**The minimum direct gap of SiGe5 (P3m1) as a function of pressure**

To establish the pressure that gives SiGe5 (P3m1) a minimum direct gap of 0.442 eV, within 0.006 eV, a series of PBE calculations is run in FLEUR. The geometries were not optimized with the present method. They had been relaxed with PBEsol in advance. Calculations are available only at 0, 0.5, 1 and 1.5 GPa.

The search begins at 0 GPa, where the result is 0.313 eV.

A value that is too low at the very edge of the range leaves only one direction open. Accordingly, 1 GPa is tried next, with a result of 0.400 eV.

A straight line through the last two runs reaches the target at about 1.48 GPa. The nearest available setting lies at 1.5 GPa, where the result is 0.439 eV.

This satisfies the tolerance. The search therefore ends, having required three runs in total.